Among 11 crystals of space group P-3m1 that contain antimony, which one reaches a density of 4.1 g/cm³, within 0.2 g/cm³? Calculations with LDA in VASP go through them one at a time.

For every candidate, the mean atomic mass is known in advance, as the table shows.

```
candidate    mean atomic mass (u)
Sb2Te                       123.7
BaCa2Sb2                     92.2
Na3TaSb2O9                   42.5
CaZn2Sb2                     82.9
GeBi2Sb2Te7                 135.6
GeSb4Te7                    121.1
Mg3Sb2                       63.3
Bi2SbTe3                    153.8
ZnPtSb2                     126.0
CoAgSb2                     102.6
Ba2TiSbS6                    63.7
```

The choice is guided by a trend seen earlier for crystals of space group P-3m1 that contain antimony: those with a higher mean atomic mass tend to have a higher density. First up is Sb2Te, which gives 6.8 g/cm³. Too high, so the next pick has a lower mean atomic mass. That is CaZn2Sb2, at 82.9 u, and it comes out at 5.7 g/cm³. Above target. Next is Mg3Sb2, chosen for its lower mean atomic mass (63.3 u), and it gives 4.2 g/cm³. This is the crystal we were looking for, found after three runs.